Among 10 crystals of space group Fm-3m, the aim is to find a crystal with a formation energy of -2.154 eV/atom, within 0.080 eV/atom. Each candidate is calculated in turn, using LAK in VASP. For each candidate, the mean nearest-neighbour distance is known from previous calculations. The values are as follows.

| candidate | mean nearest-neighbour distance (Å) |
|---|---|
| Sr2FeSnO6 | 2.13 |
| Sr2YFeO6 | 2.10 |
| Sr2ZrFeO6 | 2.10 |
| SrCaTi2O6 | 2.12 |
| Sr2HfFeO6 | 2.09 |
| WMoO6 | 1.91 |
| Sr2LuFeO6 | 2.09 |
| ZrTiGe2O6 | 2.14 |
| Y6Al2O | 2.62 |
| CrMo3 | 2.71 |

In earlier results for crystals of space group Fm-3m, crystals whose mean nearest-neighbour distance is larger mostly have a formation energy that is higher, which serves as a guide for the selection.

The first calculation, for Sr2LuFeO6, yields -2.767 eV/atom.

With the last result too low, ZrTiGe2O6 is chosen next for its larger mean nearest-neighbour distance of 2.14 Å. Its calculation gives -2.219 eV/atom.

This crystal satisfies the target within the tolerance, which ends the search after two runs.